Selecting from crystals of space group R-3m by effective hole mass

Which of 16 crystals of space group R-3m has an effective hole mass of 0.688 mₑ, to within 0.030 mₑ? We calculate the effective hole mass with WC in FLEUR MaX-R8.1, one candidate at a time. Before these calculations, the structures were relaxed using PBEsol, which is not the method used for the values here.

For reference, the table below lists the minimum direct gap of every candidate, taken from earlier calculations.

```
candidate   minimum direct gap (eV)
YScGa2N4                      1.830
YSc2Al2N5                     1.345
LiYSe2                        2.569
RbInSe2                       1.239
SiGe5N8                       2.121
CaPbSe2                       1.263
LiYTe2                        1.970
SrPb3Se2S2                    0.682
Sc3Ga2N5                      1.550
CaPb3Se2S2                    0.602
Ca2PCl                        1.644
Cs2O                          1.563
LiYS2                         2.805
KYO2                          4.234
RbLaSe2                       2.477
KYS2                          2.884
```

In earlier results for crystals of space group R-3m, candidates with a larger minimum direct gap have mostly had a larger effective hole mass, which points the search in a useful direction.

We start with Sc3Ga2N5, whose effective hole mass comes out as 0.636 mₑ.

That is too low, so next we take a crystal with a larger minimum direct gap: Ca2PCl, whose minimum direct gap is 1.644 eV. It gives 0.697 mₑ.

Since the result lies within the tolerance, this is the crystal sought and no further candidates need checking.